At which biaxial strain in the (0001) plane does the maximum zone-centre phonon frequency without LO shift of TiGeC2 (P6_3mc) reach 743.3 cm⁻¹, within 0.6 cm⁻¹? Calculations with PET-OMat-S+D3(BJ) in UPET answer this. We are restricted to the settings -0.8, 0, +0.8 and +1.6 %, since these are the only ones for which calculations can be run.

The search starts at +1.6 %, where the calculation gives 735.3 cm⁻¹.

The first run used a setting at one end of the available range, and its value came out too low. Only the settings on one side of it therefore remain, and the next is 0 %, which gives 743.5 cm⁻¹.

This is close enough to the target, and no further run is needed.